# Finding the strain along [100] under uniaxial stress that gives PbSbS2Br (C2/m) a wanted band gap

We look for the strain along [100] under uniaxial stress that brings the band gap of PbSbS2Br (C2/m) to 1.13 eV, allowing a deviation of 0.01 eV. The runs are PBEsol calculations carried out in the unnamed code. Calculations are available only at -1, 0, +1 and +2 %, so the answer has to be chosen from among these settings.

Starting at +2 %, the result is 1.23 eV. We started at one end of the available settings, and the value there is too high. Only the settings on the opposite side can help, so the next run uses +1 % and yields 1.18 eV. Drawing a straight line through the last two results, we expect the target near 0.0 %. We therefore run at 0 %, the closest available setting, and obtain 1.13 eV. This is within the tolerance, so the search ends here after three runs.

For reference, all of these runs are collected in the following table in the order they were made.

| strain (%) | band gap (eV) |
|---|---|
| 2 | 1.23 |
| 1 | 1.18 |
| 0 | 1.13 |